# How the biaxial strain in the (0001) plane is chosen to give HfMoCN (P3m1) a wanted volume per atom

In this example, the biaxial strain in the (0001) plane is sought at which the volume per atom of HfMoCN (P3m1) reaches 10.474 Å³, within 0.030 Å³. The question is answered by calculations with PBEsol in VASP. It should be kept in mind that runs are possible at -1.5, 0, +1.5 and +3 % and at no other settings.

The first run is made at 0 %, and a value of 10.714 Å³ is obtained.

A value that is too high has been obtained. As stretching a crystal usually gives it more volume, the next run is made at -1.5 %. This run yields 10.477 Å³.

The required accuracy has been reached, and the search is finished with two runs.